In this protocol the pressure is varied until the lattice parameter c of AlGa5Sb6 (P3m1), calculated with MACE-MPA-0 in MACE 0.3.16, matches 21.27 Å within 0.03 Å. The setup permits computations at 0, 1.5, 3, 4.5 and 6 GPa, and no further settings are included in the series.

At 0 GPa, the starting point of the search, the result is 21.47 Å. As the current result is too high and pressure usually shortens the lattice parameters, the search continues on the side this indicates, with 3 GPa. That run gives 21.10 Å. The linear estimate from the last two runs places the target at roughly 1.6 GPa, so the next run is made at 1.5 GPa, the nearest setting available. It gives 21.27 Å. Since this falls inside the tolerance, the search ends, after three runs in total.